**The shear strain between [001] and [110] required for a target maximum zone-centre phonon frequency without LO shift of Na3SbS4 (I-43m)**

The maximum zone-centre phonon frequency without LO shift of Na3SbS4 (I-43m) should reach 380 cm⁻¹, within 1 cm⁻¹. The shear strain between [001] and [110] needed for this is found from PBEsol calculations in VASP 6.6.1. Calculations are available only at the following settings: 0, +2.25, +4.5 and +6.75 %.

The first run, at +2.25 %, gives 372 cm⁻¹. The result lies below the target, and one run cannot show which way to move. The run at 0 % gives 370 cm⁻¹. Since the last step went in the wrong direction, the search turns to +6.75 %, which gives 380 cm⁻¹. With this value inside the tolerance, the search is complete after three runs.